### Strain along [010] under uniaxial stress needed for InPO4 (Pnma) to reach a target band gap

For InPO4 (Pnma), the strain along [010] under uniaxial stress was sought at which the band gap equalled 5.574 eV to within 0.010 eV. All runs used PBE0@PBE in GPAW. Before these calculations, all structures were relaxed with r2SCAN. Runs were possible only at -2.4, -1.2, 0, +1.2 and +2.4 %.

The starting point was 0 %. The result was 5.640 eV. Too high. A further run at +2.4 % was made to establish the direction and returned 5.545 eV. A linear estimate from the last two results put the target at about +1.7 %. The run was made at +1.2 %, the closest setting, and gave 5.595 eV. Although 5.574 eV fell between the results for +1.2 % and +2.4 %, neither was within the tolerance, and these two settings were adjacent. The closest run was +1.2 %, which gave 5.595 eV. By linear interpolation, the target corresponded to about +1.7 %.